Worked exercise: screening crystals that contain oxygen for a given effective hole mass

The target was an effective hole mass of 1.569 mₑ, with a tolerance of 0.060 mₑ, and the candidates were 8 crystals that contain oxygen. Each run used revPBE in Quantum ESPRESSO 7.5 and covered a single candidate. Before these calculations, the crystal structures had been relaxed with PBE. Each candidate's band gap had been calculated earlier. The values were as follows.

| candidate | structure | band gap (eV) |
|---|---|---|
| Y2ZnO4 | R3m | 2.4 |
| NbAlO4 | I4_1/a | 3.0 |
| TaPb2BiO6 | Fm-3m | 0.8 |
| NaZr2BiO6 | C2/m | 3.4 |
| LuNbO4 | P-4m2 | 1.8 |
| MgAl2O4 | R3m | 4.5 |
| Li2MgSi2O6 | R-3 | 3.6 |
| YNbO4 | P-4m2 | 1.7 |

Among crystals that contain oxygen, earlier results showed that the effective hole mass was mostly larger where the band gap was larger. The search followed this trend.

A first run was made for TaPb2BiO6, giving 0.345 mₑ. The last value fell short of the target, so Y2ZnO4, with its larger band gap of 2.4 eV, was calculated next, giving 2.617 mₑ. The linear estimate from the last two runs was a band gap of about 1.7 eV. Among the crystals left, YNbO4, at 1.7 eV, was nearest, and its calculation gave 1.477 mₑ. According to a straight line through the two latest points, the target corresponded to a band gap near 1.8 eV. We chose LuNbO4, whose band gap of 1.8 eV came closest, and obtained 1.534 mₑ. The value was close enough to 1.569 mₑ, and the search stopped with this crystal.